For ZrN (rock salt), the strain along [111] under uniaxial stress is sought at which the Fermi velocity equals 10.63 ×10⁵ m/s within a tolerance of 0.02 ×10⁵ m/s. The calculations use rSCAN in Quantum ESPRESSO. Before these calculations, the structures were relaxed with PBEsol. At settings other than 0, +1, +2 and +3 %, no runs could be done.

At 0 %, the first calculation yields 10.75 ×10⁵ m/s. Since the search began at an end of the range and the result there is too high, only one side of the range is left to examine. The calculation at +2 % gives 10.45 ×10⁵ m/s. Drawing a straight line through the two most recent results gives an estimate of about +0.8 %. At the nearest available setting, +1 %, the value is 10.62 ×10⁵ m/s. This lies within the tolerance, and the search ends after three runs.